## Finding a target effective electron mass in crystals that contain tin

This search covers 12 crystals that contain tin. The target is an effective electron mass of 0.24 mₑ, within 0.03 mₑ, and each candidate gets its own PBEsol run in VASP.

We already have the minimum direct gap of every candidate from earlier calculations. The table shows them.

| candidate | structure | minimum direct gap (eV) |
|---|---|---|
| Sn3N4 | P31c | 0.313 |
| MgSnN2 | R-3m | 2.105 |
| Ti3SnSe8 | P-4 | 0.950 |
| GaAuSnS4 | I-4 | 0.804 |
| SrSn2PbO6 | P4/mmm | 2.274 |
| Zn4Cd3SnO8 | Cm | 1.216 |
| Sr2MgSn2O7 | P-42_1m | 2.277 |
| HfSi2SnO8 | I-4m2 | 2.871 |
| Cd4SiSnO8 | P2/m | 0.711 |
| AlSnBrN2 | I-4m2 | 0.343 |
| LiInSnO4 | Pmc2_1 | 0.339 |
| Cs2SnPbBr6 | P4/m | 0.961 |

Among crystals that contain tin, minimum direct gap and effective electron mass mostly rise together: a larger minimum direct gap tends to mean a larger effective electron mass. This guides our choice.

For HfSi2SnO8, the first candidate, the effective electron mass is 0.42 mₑ. The value is above the target. We move to a smaller minimum direct gap and try Sr2MgSn2O7 (2.277 eV), which gives 0.38 mₑ. Too high. Next is MgSnN2, whose minimum direct gap is smaller, at 2.105 eV. The result is 0.17 mₑ. A straight line through the last two results puts the target at a minimum direct gap of about 2.162 eV. Of the remaining crystals, SrSn2PbO6 comes nearest (2.274 eV). It gives 0.23 mₑ. This is the crystal we wanted. We stop here.